We wanted to find the share of P replaced by As at which AlP (zinc blende) had a density of 3.487 g/cm³, give or take 0.080 g/cm³. For that we ran GFN1-xTB in tblite 0.8.0. Only the settings 0, 25, 50, 75 and 100 % are admissible for the calculations.

We opened with a run at 0 %. It returned 2.238 g/cm³. That first run, at the outermost setting, gave a value that was too low. Nothing lay past it, so we went the other way to 50 %, and the result was 3.094 g/cm³.

Joining the last two results with a straight line pointed to about 73 % for the target. The run at 75 %, the nearest available setting, gave 3.503 g/cm³. This was close enough to 3.487 g/cm³, so no further runs were needed.